Target: a volume per atom of 11.86 Å³, within 0.70 Å³. The candidates are 10 crystals that contain gallium. We run PET-OMAD-S calculations in UPET 0.3.1, one crystal after another. For all candidates, the mean atomic mass is known in advance:

```
candidate    structure  mean atomic mass (u)
Ga3InAsN3           Cm                    55
Ga3In5Sb5P3         Pm                    93
GaInN2          Pmc2_1                    53
AlGa4InN6           P3                    42
GaSi             I-4m2                    49
AlGa2In3Sb6         Cm                   103
AlGa2SbP4         Amm2                    52
ScAl2GaB2N6         Cm                    23
NaGaO2        P6_3/mmc                    31
Zr6Al5Ga          C2/m                    63
```

In earlier results for crystals that contain gallium, candidates whose mean atomic mass is higher mostly have a volume per atom that is larger. We rely on this when choosing. Candidate 1 is ScAl2GaB2N6. It gives 10.26 Å³. Since the value is too low, we look for a higher mean atomic mass. NaGaO2 has 31 u. It gives 12.36 Å³. This is the crystal the search was after. It took two runs to find it.